## Searching crystals of space group P4/mmm for a target density

This search covers 12 crystals of space group P4/mmm. The goal is a density of 6.161 g/cm³, within 0.200 g/cm³. Each candidate is calculated in turn with PBE in the unnamed plane-wave code. Each candidate has a known mean atomic mass. These values are listed here.

| candidate | mean atomic mass (u) |
|---|---|
| SbP | 76.37 |
| Sc7As | 48.70 |
| Ca2Sn2N | 66.32 |
| MoGe5 | 76.52 |
| La3N2 | 88.95 |
| ZrAl3N4 | 28.52 |
| KRu | 70.08 |
| Zr2ZnN2 | 55.17 |
| ZnGeO2 | 42.50 |
| WS3 | 70.00 |
| Ir | 192.22 |
| Ca2Ge3N | 52.01 |

For crystals of space group P4/mmm, earlier data link mean atomic mass and density. A higher mean atomic mass mostly comes with a higher density. The search follows this link.

The first crystal tried is Ca2Ge3N, with a density of 3.484 g/cm³.

The last result is too low. A higher mean atomic mass should help, so MoGe5 (76.52 u) is calculated. It gives 7.257 g/cm³.

A linear estimate from the last two results points to a mean atomic mass near 69.40 u. The closest remaining candidate is WS3 (70.00 u). Its result is 7.956 g/cm³.

WS3 did not follow the tendency. Its result is further from the target. The mean atomic mass is not the whole story, and the search goes on. Since the result is above the target, Zr2ZnN2 is chosen next for its lower mean atomic mass of 55.17 u. Its result is 6.032 g/cm³.

This matches the target of 6.161 g/cm³ within the tolerance. The search ends with this crystal.